The task is to find the biaxial strain in the (111) plane at which YN (rock salt) has a minimum direct gap of 1.32 eV, to within 0.01 eV. Each run uses evGW0@r2SCAN in VASP. Before these calculations, all structures were relaxed with a different method, HSE06. Runs can only be done at -1.5, -1, -0.5 and 0 %. Nothing in between is available.

The search begins at 0 %, with a result of 1.36 eV. With the first run at an extreme setting giving too high a value, there was only one way to go, and -0.5 % was run next, giving 1.32 eV. That is close enough to the target of 1.32 eV, so the search stops here after two runs.